In-plane stress of LaMnCo (Imma) as a function of biaxial strain in the (001) plane

The question addressed here is at which biaxial strain in the (001) plane the in-plane stress of LaMnCo (Imma) comes to 1.18 GPa, allowing a deviation of 0.20 GPa. Calculations with PBE, run in VASP 6.6.1, are used to answer it. Runs can be carried out at -3, -1.5, +1.5 and +3 % and at no other settings.

The initial run is made at -1.5 % and gives -1.32 GPa. The result up to here was too low. Given that more stretching needs more tensile stress, the appropriate next setting was +3 %, and it gave 1.92 GPa. Drawing a straight line through the two most recent results puts the target at about +2.0 %. The closest setting that can be used is +1.5 %, which gives 1.13 GPa. As this lies within the tolerance of the target, the search ended at this point.